Which of 14 sheets that contain boron has an ionisation energy of 5.293 eV, within 0.040 eV? We calculate the ionisation energy with PBEsol in GPAW, one candidate at a time.

The table below lists the band gap of each candidate, taken from earlier calculations.

| candidate | band gap (eV) |
|---|---|
| B2AsN | 1.1 |
| AlB2N3 | 3.9 |
| AlBP2 | 1.6 |
| AlBSb2 | 0.7 |
| AlB3N4 | 4.2 |
| B2PN | 1.7 |
| BP | 0.9 |
| B2SbN | 0.2 |
| B3P2N | 0.8 |
| BAs | 0.7 |
| AlBAs2 | 1.4 |
| Al3BN4 | 3.0 |
| Al3BP4 | 1.4 |
| AlB3P4 | 1.4 |

Earlier results tell us something helpful about sheets that contain boron: those with a larger band gap mostly have a higher ionisation energy. We let this guide the search.

First up is BAs, for which we obtain 4.969 eV.

The result is below the target. Following the rule of thumb, we move to a larger band gap and choose B2PN (1.7 eV), which gives 5.524 eV.

The result is above the target. Following the rule of thumb, we move to a smaller band gap and choose BP (0.9 eV), which gives 5.161 eV.

A linear estimate from the last two results suggests a band gap of about 1.2 eV. Among the crystals still left, B2AsN is nearest, at 1.1 eV. Its result is 5.191 eV.

Too low. The next candidate should have a larger band gap, so we take AlBAs2, at 1.4 eV, and get 5.155 eV.

Against our expectation, AlBAs2 gives a result further from the target. Clearly more than the band gap matters here, and we carry on. To bring the value up toward the target, we try AlBP2, with a larger band gap of 1.6 eV. The result is 5.311 eV.

This lies within the tolerance, so the search ends with this crystal.